Searching crystals that contain iodine for a specified longitudinal speed of sound

Which of 10 crystals that contain iodine has a longitudinal speed of sound of 1.88 km/s, within 0.07 km/s, is determined by calculating the longitudinal speed of sound of one candidate at a time with PET-OMat-S in UPET. The candidates and their known mean atomic mass are listed below.

| candidate | structure | mean atomic mass (u) |
|---|---|---|
| TlI | rock salt | 165.6 |
| Cd4P6ICl | C2 | 66.5 |
| Co2IN | P3m1 | 64.7 |
| TlGeI3 | cubic perovskite | 131.5 |
| NaLaBiI | P4/mmm | 124.4 |
| CsPbI3 | cubic perovskite | 144.2 |
| Li2HgI4 | P-42m | 103.2 |
| Li2IBr | P4/mmm | 55.2 |
| Ca2I3Br | C2/m | 90.1 |
| CsRbICl | P4mm | 95.2 |

Earlier results show that for crystals that contain iodine the longitudinal speed of sound is mostly lower when the mean atomic mass is higher. The choice of candidates follows this trend.

The search begins with CsPbI3, which gives 2.28 km/s. Since the value exceeds the target, the search moves to a higher mean atomic mass and takes TlI (165.6 u). Its result is 1.86 km/s. With this result the target of 1.88 km/s is met within the tolerance, and the search among the crystals ends here.